Using GPAW at the PBEsol+D3(BJ) level, we search for the pressure that brings the mean nearest-neighbour distance of MgF2 (rutile) to 1.9119 Å within 0.0030 Å. Runs are available at 0, 2.5, 5 and 10 GPa and at no intermediate values.

Initially, at 0 GPa, the value is 1.9766 Å. At this stage the result is too high. It is known that pressure usually brings the atoms closer together. The search therefore moves to 2.5 GPa, which yields 1.9580 Å. From a straight line through the two latest results, the target lies near 8.7 GPa. We use 10 GPa, the closest setting, and obtain 1.9138 Å. Since this matches the target of 1.9119 Å within the tolerance, no further runs are needed.